The target is an effective hole mass of 0.5 mₑ, within 0.1 mₑ, among 14 crystals that contain sodium. Each candidate's effective hole mass is calculated in turn with PBEsol in FLEUR. Before these calculations, the structures were relaxed with PBE, a different method.

Previous calculations provide the band gap for all candidates, as follows:

| candidate | band gap (eV) |
|---|---|
| NaBiO2 (C2/m) | 1.5 |
| NaInTe2 (I4/mcm) | 0.6 |
| NaI (CsCl type) | 2.2 |
| Na3LiI4 (P-43m) | 3.7 |
| NaLiSiH6 (F-43m) | 1.3 |
| NaS (P6_3/mmc) | 1.1 |
| Na2LaLuO4 (I-4m2) | 3.2 |
| NaBiO2 (R-3m) | 0.9 |
| NaAgTe (P4/nmm) | 0.3 |
| NaF (CsCl type) | 5.5 |
| NaLiTe (P4/nmm) | 2.2 |
| NaCl (CsCl type) | 3.8 |
| KNaCl2 (P-3m1) | 4.8 |
| NaLuO2 (R-3m) | 3.5 |

In earlier results for crystals that contain sodium, the effective hole mass was mostly larger where the band gap was larger. I took this as the guide for the search.

I started with NaLuO2. Its effective hole mass comes out as 0.9 mₑ. That is too high, so the next candidate has a smaller band gap: Na2LaLuO4, at 3.2 eV. It gives 1.0 mₑ. Contrary to expectation from band gap, the result for Na2LaLuO4 lies further from the target. The search continues with another candidate. Since the value is too high, the next choice is NaLiTe, whose band gap is smaller at 2.2 eV. The result is 0.5 mₑ. So this crystal is the one that was wanted, and no further candidates need to be checked.